For Zn3In2S6 (P3m1), find the biaxial strain in the (0001) plane at which the band gap comes to 0.50 eV within 0.02 eV. Each run is a calculation with PBE+D3 in SIESTA 5.4.2. Runs can be done only at 0, +1.2, +2.4 and +3.6 %.

At +1.2 %, the first run gives 0.29 eV. That is too low, and one run alone does not show which way to go, so a second run is made at 0 %. It gives 0.20 eV. A straight line through the last two runs reaches the target at about +4.0 %. The nearest available setting is +3.6 %, which gives 0.51 eV. The search therefore ends here, after three runs, with a result close enough to 0.50 eV.